Which of these 13 crystals that contain iron has a formation energy of -0.442 eV/atom, within 0.030 eV/atom? We calculate the formation energy one candidate at a time with PBE in the unnamed code. For guidance we have the mean atomic mass of all candidates, as follows:

```
candidate           mean atomic mass (u)
Fe6Co4NiPt (C2/m)                     69
MnFe6Co (P4/mmm)                      56
Mn7FeNi8 (Fmmm)                       57
InFeCo4NiSb (R-3m)                    73
Ta2MnFe (P4/mmm)                     118
KTi2FeO6 (P4/mmm)                     29
Al3FeCo4 (Im-3m)                      47
HfTiFe2H2 (Amm2)                      57
FeCo2MoP2 (P-62m)                     55
Fe3CoCuPd (Amm2)                      66
MnFe2Co7Pt2 (Pmm2)                    81
FeCo2Au4 (R-3m)                      137
Fe5Pd3Rh2 (P4/mmm)                    80
```

Among crystals that contain iron, a higher mean atomic mass has mostly gone with a higher formation energy in earlier results, so that is our guide here.

First up is MnFe2Co7Pt2, with a formation energy of -0.053 eV/atom.

That is too high, so we moved to a crystal with a lower mean atomic mass: Fe3CoCuPd, at 66 u. It gives 0.044 eV/atom.

For Fe3CoCuPd the result moved away from the target, which shows that the mean atomic mass alone does not settle it. The search continues. To bring the value down to the target, we chose a crystal with a lower mean atomic mass, namely Al3FeCo4 at 47 u. The result is -0.456 eV/atom.

With that, we have found the crystal we wanted, and no further candidates need checking.